In this exercise, the share of Te replaced by S is varied until the lattice parameter a of MgZnCd2Te4 (I-4) lies within 0.040 Å of 6.222 Å. The lattice parameter a is calculated with PBEsol in VASP 6.6.1. Keep in mind that calculations are possible at 0, 25, 50, 75 and 100 % only.

At 0 %, the first run gives 6.368 Å. Since the starting setting was an extreme one and its result came out too high, the search can only move in one direction. Trying 25 % gives 6.197 Å. Since this is within the tolerance, no further runs are needed. In total the search took two runs.